### Which pressure gives CsHgF3 (cubic perovskite) the wanted lattice parameter a

Aim: find the pressure at which CsHgF3 (cubic perovskite) has a lattice parameter a of 4.4910 Å, within 0.0090 Å. Calculations with r2SCAN in GPAW 26.7.0. Runs can be set up at 0, 2.5, 5 and 10 GPa. Intermediate settings are not possible.

First run at 2.5 GPa: 4.5420 Å.

Current value: too high. Since pressure usually shortens the lattice parameters, the next setting is 5 GPa. Result: 4.4942 Å. That meets the target 4.4910 Å within tolerance. Search stopped after two runs.